Question for this entry: at which biaxial strain in the (0001) plane does the electronic permittivity of AlGaIn2O6 (R3) come to 4.367 (within 0.009)? I answer it with PBE runs in VASP. My runs have to be done at one of -3, -2, -1 and 0 %.

Starting at 0 %, I get 4.497. My starting point was already at the end of the range, and the result there was too high. That leaves only one direction to go, so the next run was -2 %, which gave 4.368. This is within tolerance, so the search ends after two runs.